The task is to find, among 13 crystals that contain titanium, one with a density of 9.90 g/cm³ ± 0.30 g/cm³. The candidates are calculated one after another with LDA in Quantum ESPRESSO. For all candidates the mean atomic mass is known in advance:

```
candidate     structure  mean atomic mass (u)
Hf3Ti2MoN6        P-62m                 67.60
TiOs          CsCl type                119.05
Ba2TiSnO6         Fm-3m                 53.72
TiSi5C6            P3m1                 21.70
ZrHfTi2O8            Pm                 41.12
La2Ti3Ag2O10     I4/mmm                 46.89
Ti2Ni2SiGe          R3m                 52.31
Ti2VSi2          P4/mbm                 40.57
TiNbRu2         Heusler                 85.73
HfTiGeO6           P3m1                 43.89
BaTiO3             Amm2                 46.64
Zr2HfTiO8          Immm                 44.73
ZrTiC2            P-6m2                 40.78
```

Among crystals that contain titanium, earlier results show a common trend: the higher the mean atomic mass, the higher the density, in most cases. This trend directs the search. The calculation for Ba2TiSnO6, the first candidate, gives a density of 6.91 g/cm³. The result is below the target. The next candidate should have a higher mean atomic mass, and TiNbRu2 (mean atomic mass 85.73 u) gives 9.82 g/cm³. This matches the target of 9.90 g/cm³ within the tolerance. The crystal sought has been found.